The biaxial strain in the (001) plane is sought at which ZrHfGe2O8 (I-4) has a minimum direct gap of 3.723 eV within 0.020 eV. Each run is a PBE calculation in SIESTA. Settings other than -0.8, 0, +0.8 and +1.6 % are not available.

Starting at +1.6 % gives 3.576 eV. Since the first run, at an extreme setting, came out too low, only the settings on one side remain. Setting +0.8 % follows and gives 3.721 eV. This meets the target within the tolerance, and no further runs are needed.